Which of 10 crystals of space group C2/m that contain sulfur has a bulk modulus of 45 GPa, within 2 GPa? We calculate the bulk modulus for one candidate at a time, with PET-OMat-S+D3(BJ) in UPET 0.3.1.

We already have the volume per atom for all candidates from earlier calculations. They are listed below.

```
candidate  volume per atom (Å³)
Ag2BiAsS4                  19.9
ZrHf2S6                    21.6
Ag2BiPS4                   19.2
BiSbTe2S                   29.9
RbKLa2S4                   29.1
HfTiSn2S8                  21.9
Sb2TeSeS                   27.4
PtSnSe2S2                  22.3
Sb4Te3S3                   28.3
Ag2BiSbS4                  21.0
```

Earlier results for crystals of space group C2/m that contain sulfur show a pattern. Those with a larger volume per atom mostly have a lower bulk modulus. We use this to choose the next candidate.

First we calculate BiSbTe2S. Its bulk modulus is 36 GPa. This lies below the target. So we move to a smaller volume per atom. Sb2TeSeS has 27.4 Å³ and gives 31 GPa. The result for Sb2TeSeS moved away from the target, against the rule of thumb. So the volume per atom is not all that counts. We continue the search. As the value is too low, the search moved to a smaller volume per atom, choosing PtSnSe2S2 (22.3 Å³). The calculation gave 39 GPa. The result is too low. A crystal with a smaller volume per atom should help. We choose Ag2BiSbS4, at 21.0 Å³, and get 72 GPa. The straight line through the last two results reaches the target at a volume per atom of about 22.1 Å³, and HfTiSn2S8 (21.9 Å³) is closest among those left. It gives 46 GPa. With this crystal the search is complete.